Looking through crystals of four elements for a set value of volume per atom

Which of these 13 crystals of four elements reaches a volume per atom of 27.622 Å³, within 0.500 Å³? We find out by running PBEsol in Quantum ESPRESSO on one candidate after another.

Here are the candidates with their known mean atomic mass:

| candidate | mean atomic mass (u) |
|---|---|
| Ta2NbCr3N6 (P31m) | 57.90 |
| CaYPS (P4/mmm) | 48.00 |
| Zr2Nb3C2N3 (R3m) | 52.72 |
| ZnAgSbO4 (I-4) | 51.29 |
| Li2VMoO4 (C2/m) | 28.10 |
| TiSiSn2O8 (Cmm2) | 36.78 |
| AlGa2SbN4 (P-4m2) | 43.03 |
| Sr2TiMoO6 (P4/mmm) | 41.51 |
| Ga4InSb3As2 (R3m) | 90.88 |
| ZrTiNb2Si4 (Pm) | 54.66 |
| AgAuRe2O8 (I-4) | 67.10 |
| ZnGaPS (R3m) | 49.53 |
| NaZnHI2 (Pmmm) | 68.64 |

Earlier results for crystals of four elements show that those with a higher mean atomic mass mostly have a larger volume per atom. We use this to guide the choice.

1. The first candidate is ZnGaPS, and its volume per atom comes out as 19.701 Å³.
2. The value is too low. Going to a higher mean atomic mass, the next candidate is NaZnHI2 at 68.64 u, giving 23.711 Å³.
3. Going by a straight line through the last two points, a mean atomic mass of about 87.28 u should hit the target. The nearest candidate left is Ga4InSb3As2 (90.88 u), giving 27.305 Å³.

Close enough to 27.622 Å³. This crystal is the one we were after.